For Al2CoRu (Heusler), the pressure is sought that gives a mean nearest-neighbour distance of 2.479 Å, with a tolerance of 0.003 Å. All runs use PBEsol in VASP 6.6.1. The protocol allows calculations at 0, 5, 10, 15 and 20 GPa and at no intermediate or further settings.

An initial run at 0 GPa returns 2.517 Å. The current result is too high. It is known that pressure usually brings the atoms closer together, so the search moves to 5 GPa, where the value is 2.498 Å.

A straight line through the last two runs reaches the target at about 10.0 GPa. The nearest available setting is 10 GPa, which gives 2.480 Å. The value is within the tolerance, which ends the search after three runs.